For BaSi2 (CdI2 type), the strain along [0001] under uniaxial stress is to be found at which the transverse strain comes to -0.21 %, with a tolerance of 0.05 %. The runs are done with PBEsol in SIESTA 5.4.2. Runs may be carried out at -2.4, -1.2, +1.2 and +2.4 %, and at no other settings.

A starting run at +2.4 % yields -0.42 %. Because a crystal that is stretched in one direction usually shrinks across it, a value that is too low indicates on which side the next setting should lie. The setting -1.2 % was taken and yielded 0.26 %. The linear estimate from the last two runs is about +1.3 %. At +1.2 %, the closest setting available, -0.22 % is obtained. This result is accepted, as it falls within the tolerance of the target. The search required three runs.